To identify which of 11 crystals that contain sodium reaches a band gap of 4.400 eV within 0.200 eV, the band gap is calculated candidate by candidate with revTPSS as implemented in VASP. Prior to these calculations, the structures were relaxed with PBEsol. For all candidates the mean atomic mass is available beforehand, as given below.

| candidate | mean atomic mass (u) |
|---|---|
| Na6ZnSn2 (C2/m) | 49.0 |
| Na3PSe4 (P-42_1c) | 52.0 |
| NaClO3 (P2_1/m) | 21.3 |
| NaNb2CuO6 (R3) | 36.8 |
| NaLaTaFeO6 (F-43m) | 49.5 |
| Na6AsPSe4S4 (P1) | 43.0 |
| NaPd2O3 (R-3m) | 47.3 |
| Na4AgCl5 (Immm) | 37.7 |
| Na6ZnTl2 (C2/m) | 68.0 |
| KNaNb2O6 (R3) | 34.4 |
| NaPTeSe (P3m1) | 65.1 |

In earlier results for crystals that contain sodium, crystals with a higher mean atomic mass were mostly found to have a smaller band gap, and this was taken into account in choosing the next candidate.

The first crystal examined is Na6ZnTl2, and its band gap is 0.000 eV.

To raise the result, a crystal with a lower mean atomic mass is selected: KNaNb2O6 (34.4 u). Its calculation yields 2.306 eV.

This result is too low, so a crystal with a lower mean atomic mass is taken next: NaClO3, with a mean atomic mass of 21.3 u. It gives 5.376 eV.

No further crystal was identified. From the results obtained so far and the rule used to guide the search, the desired crystal is expected to have a mean atomic mass between 21.3 u and 34.4 u, yet none of the remaining candidates falls in this interval. The closest value was found for NaClO3, at 5.376 eV.